# A survey of crystals of space group P-6m2 for a target volume per atom

There are 14 crystals of space group P-6m2 to choose from, and the aim is a volume per atom of 22.82 Å³, within 0.60 Å³. Each candidate's volume per atom is computed separately at the PBE level in VASP 6.6.1. For each candidate, the mean atomic mass is available beforehand, as shown below.

<table>
<tr><th>candidate</th><th>mean atomic mass (u)</th></tr>
<tr><td>Hf3H</td><td>134.1</td></tr>
<tr><td>Sc5SbSe2</td><td>63.1</td></tr>
<tr><td>As3Se2</td><td>76.5</td></tr>
<tr><td>B3N</td><td>11.6</td></tr>
<tr><td>Sc5S</td><td>42.8</td></tr>
<tr><td>Si2Sn3</td><td>82.5</td></tr>
<tr><td>GaSb5</td><td>113.1</td></tr>
<tr><td>Ti2C</td><td>35.9</td></tr>
<tr><td>Sc2AlF3</td><td>29.0</td></tr>
<tr><td>SiB2</td><td>16.6</td></tr>
<tr><td>Sc3B2Sb</td><td>46.4</td></tr>
<tr><td>B5As2</td><td>29.1</td></tr>
<tr><td>BaZrO3</td><td>55.3</td></tr>
<tr><td>Se</td><td>79.0</td></tr>
</table>

Among crystals of space group P-6m2, a higher mean atomic mass has generally gone together with a larger volume per atom in earlier results. The search makes use of this.

We begin with Ti2C, which gives 12.87 Å³. As the result falls short of the target, the next candidate should have a higher mean atomic mass. As3Se2, with 76.5 u, yields 22.28 Å³. This crystal therefore meets the requirement, and the search is complete.